For AlGa2InO6 (R3), the strain along [0001] under uniaxial stress is sought that gives a minimum direct gap of 2.87 eV to within 0.01 eV. Each setting is evaluated with PBEsol in ABINIT. Because the runs were restricted to -3, -1.5, 0, +1.5 and +3 %, intermediate settings are not considered here.

A first calculation is made at 0 % and gives 2.77 eV. The value is too low. Since one run alone does not indicate the direction, a second calculation follows at +1.5 %, yielding 2.68 eV. A straight line through the last two runs reaches the target at about −1.7 %. The nearest available setting is −1.5 %, which gives 2.83 eV. The last two runs, joined by a straight line, point to roughly −2.3 %. Since −3 % is the nearest setting available, it is calculated next and gives 2.87 eV. The result is close enough to the target value of 2.87 eV, so the search ends after four runs.

All calculations made in the course of the search appear in the following table, in chronological order.

| strain (%) | minimum direct gap (eV) |
|---|---|
| 0 | 2.77 |
| 1.5 | 2.68 |
| −1.5 | 2.83 |
| −3 | 2.87 |